# Crystals of space group P-1: looking for a chosen formation energy

The aim is to find, among 11 crystals of space group P-1, one whose formation energy is −2.90 eV/atom to within 0.09 eV/atom. Each candidate is calculated in turn with PBE, using GPAW. Below is the volume per atom of each candidate, as found in earlier calculations.

```
candidate	volume per atom (Å³)
HfSi2GeO8	9.638
AgSnF6	16.414
AgPbF6	17.870
ZnHgPt2F12	14.249
CoCuAs2P2	16.175
TiAl12WMo2	15.338
AgSiF6	13.451
AgGeF6	14.473
Al2SiO5	9.576
BiSbP2O10	13.634
Al2SnO5	10.996
```

Past results for crystals of space group P-1 point the way: a larger volume per atom has mostly come with a higher formation energy, and the choice follows from that.

We start with HfSi2GeO8, which gives a formation energy of −2.42 eV/atom. The value lies above the target, and Al2SiO5, whose volume per atom of 9.576 Å³ is smaller, is tried next. The result is −2.85 eV/atom. This is the crystal we were looking for, so the search stops here.